# Finding the share of O replaced by S that gives ZnO (wurtzite) a set lattice parameter a

This section looks at the lattice parameter a of ZnO (wurtzite). We look for the share of O replaced by S where it equals 3.50 Å, within 0.03 Å. All runs use PBEsol in the unnamed plane-wave code. Only the following settings are possible for the runs: 0, 12.5, 50, 75 and 100 %.

We begin with a run at 0 %. It gives 3.23 Å. The search started at one end of the range, and the result was too low. That leaves only the settings on one side. I chose 50 % for the next run. The result was 3.50 Å. So the target of 3.50 Å is met within the tolerance. It took two runs.